Calculations with VASP at the PBE+D3(BJ) level are employed to determine the pressure at which the density of states near the Fermi level of CuO2 (Cmcm) equals 0.874 states/eV per atom within 0.010 states/eV per atom. In practice this question can only be addressed at 0, 5, 10 and 20 GPa, since these are the only settings at which runs are possible.

A calculation at 0 GPa provides the starting value of 0.968 states/eV per atom. A value that is too high at the very end of the range leaves only the settings on one side to be tried, and the search accordingly moved to 10 GPa, where the result was 0.869 states/eV per atom. This lies within the tolerance, and the search ended there. An interpolation between the runs places the exact value of 0.874 states/eV per atom at about 9.49 GPa.